This search covers 9 crystals that contain oxygen. The aim is a band gap of 2.57 eV, with a tolerance of 0.09 eV, and the band gap is computed with HSE06+D3(BJ) in VASP for one candidate at a time. Before these calculations, the structures had already been relaxed with PBE. For each candidate we already know the mean atomic mass, as shown below.

| candidate | mean atomic mass (u) |
|---|---|
| GeO2 (rutile) | 35 |
| CsAg3O2 (P-3m1) | 81 |
| GeO2 (Fd-3m) | 35 |
| Si2GeO6 (C222) | 25 |
| Na5Li3O4 (P-43m) | 17 |
| In2O (Pn-3m) | 82 |
| Si2Ge2SN4O (Cm) | 31 |
| K2Si2Pb2O7 (P-3) | 51 |
| Cs6Br4O (R-3c) | 103 |

Among crystals that contain oxygen, a higher mean atomic mass has mostly gone together with a smaller band gap in earlier results. That trend helps decide which candidate to try next.

For the first candidate, Si2Ge2SN4O, the result is 4.84 eV. Too high. We therefore moved to a higher mean atomic mass and took CsAg3O2, with 81 u. It yields 2.55 eV. This crystal is the one we were looking for, so the search stops here.